# Target minimum direct gap of Na2S (antifluorite): scan over biaxial strain in the (110) plane

Calculations with PW91 in FLEUR were run for Na2S (antifluorite) to find the biaxial strain in the (110) plane giving a minimum direct gap of 2.33 eV, within 0.01 eV. The geometries came from an earlier relaxation with PBEsol. Runs were limited to -3, -1.5, 0, +1.5 and +3 %, and the answer was sought among these settings only.

The search began with a run at +1.5 % and a result of 2.45 eV.

Because the value was too high and one run could not tell the direction, the next run was placed at 0 %. It gave 2.56 eV.

From the last two runs, a linear estimate placed the target near +3.1 %. We used the closest available setting, +3 %, and obtained 2.33 eV.

With this result inside the tolerance, the search was complete after three runs.

Each run described above appears in the table that follows, in the order in which it was carried out.

| strain (%) | minimum direct gap (eV) |
|---|---|
| 1.5 | 2.45 |
| 0 | 2.56 |
| 3 | 2.33 |